# Searching films with (11-20) faces for a wanted ionisation energy

Here the search runs over crystals, not settings: 12 films with (11-20) faces, each calculated in turn with revPBE in GPAW, until one has an ionisation energy of 5.422 eV within 0.060 eV. The structures themselves were relaxed with PBEsol, not with the method used for the values.

The table below lists the band gap of every candidate, taken from earlier calculations.

```
candidate       crystal structure             film  band gap (eV)
Si2GeSn(11-20)                R3m  6.1 Å, H-capped            1.5
Ga2AsP(11-20)                P3m1            3.9 Å            2.0
Al2SbP(11-20)                P3m1            8.2 Å            1.3
Al2GaP3(11-20)               P3m1            5.8 Å            0.4
BN(11-20)                wurtzite           10.2 Å            4.1
CdZnS2(11-20)                P3m1            9.8 Å            2.1
ZnHgSe2(11-20)               P3m1            8.3 Å            1.4
MgZnO2(11-20)                P3m1            8.2 Å            2.2
Pb2SeS(11-20)                R-3m            4.3 Å            1.7
Zn2PI(11-20)                  R3m            8.1 Å            2.1
ZnHgS2(11-20)                P3m1            7.9 Å            1.7
VInC2(11-20)                  R3m            8.5 Å            0.2
```

Earlier results show a rule for films with (11-20) faces: if the band gap is larger, the ionisation energy is mostly higher too. The choice follows this rule.

1. The first candidate is Pb2SeS(11-20), with an ionisation energy of 4.493 eV.
2. Too low. We pick a crystal with a larger band gap, CdZnS2(11-20) (2.1 eV), and get 5.989 eV.
3. A straight line through the last two results puts the target at a band gap of about 1.9 eV. Of the crystals left, Ga2AsP(11-20) (2.0 eV) comes nearest, and it gives 5.438 eV.

So this is the crystal we wanted, found after three runs.